Target: a volume per atom of 14.26 Å³ for TiTaSi4 (P2_1/m), with a tolerance of 0.02 Å³. The setting to vary is the biaxial strain in the (001) plane, and the calculations use LDA in VASP. We can only run the calculations at -1, -0.5, 0, +0.5 and +1 %.

The first run, at 0 %, gives 14.08 Å³. The current value is too low. From physics, stretching a crystal usually gives it more volume. That points us to +1 %, and the run gives 14.27 Å³.

The result matches the target within the tolerance, so we stop here. The runs, interpolated, would give exactly 14.26 Å³ at about +0.947 %.